### A wanted formation energy among crystals of space group Imm2

The search is among 11 crystals of space group Imm2. The target is a formation energy of -0.61 eV/atom, within 0.10 eV/atom. Calculations are made singly, with r2SCAN in the unnamed plane-wave code. Earlier work provides volume per atom for each candidate, as listed in the following table.

| candidate | volume per atom (Å³) |
|---|---|
| GaIn4Bi2P3 | 29.2 |
| GaIn4As2P3 | 25.6 |
| Al2In3N5 | 13.3 |
| LuYAl2O6 | 10.0 |
| Cu2GeO3 | 11.8 |
| Si2GeSn2 | 26.1 |
| MgZnAl2Ga2O8 | 9.9 |
| GaIn4Sb2P3 | 28.1 |
| MgHg2S3 | 24.8 |
| Nb2AsP | 16.8 |
| MgZn4O5 | 11.8 |

Earlier results are available for crystals of space group Imm2. They show that those with a larger volume per atom mostly have a higher formation energy, and the candidates are chosen accordingly. The first choice is MgZn4O5, with a result of -1.87 eV/atom. The value is too low. The next candidate, Nb2AsP, has a larger volume per atom (16.8 Å³). For it, -0.95 eV/atom is obtained. This is too low. So a crystal with a larger volume per atom is taken next: MgHg2S3, with 24.8 Å³. It gives -0.70 eV/atom. The crystal sought has therefore been found.